We now ask which of 10 crystals that contain antimony has a volume per atom of 28.376 Å³, within 0.500 Å³, calculating the volume per atom for one candidate at a time with PET-OMat-S in UPET.

For each candidate the mean atomic mass is already known, as the following table shows.

```
candidate,mean atomic mass (u)
Al3Ga2Sb5 (Cm),82.9
AlGaSbN (Pmm2),58.1
BaMnBiSb (I4/mmm),130.8
TaBi2SbO10 (P4mm),62.9
Mn2BiSbO6 (Cm),53.7
InBSbP (R3m),69.6
Al2Ga5InSb2P6 (Fmm2),59.2
HfTiCuSb3 (Pmm2),109.2
Ga2In2BiSbAs2 (Pm),106.2
LaPd2Sb2 (P4/nmm),119.1
```

Since earlier results for crystals that contain antimony mostly pair a higher mean atomic mass with a larger volume per atom, we can use the mean atomic mass to steer the search among these candidates.

For the first candidate, Mn2BiSbO6, the volume per atom comes to 13.503 Å³. As the last result is too low, we pick LaPd2Sb2, whose mean atomic mass of 119.1 u is higher, and find 23.275 Å³. To raise the result, a candidate with a higher mean atomic mass is selected: BaMnBiSb (130.8 u), giving 31.979 Å³. At this point the search can go no further. The rule we have followed, together with what the calculations have shown, puts the mean atomic mass of the wanted crystal somewhere between 119.1 u and 130.8 u, yet none of the remaining candidates lies there. Of everything computed in the three runs, the value for BaMnBiSb came closest, at 31.979 Å³.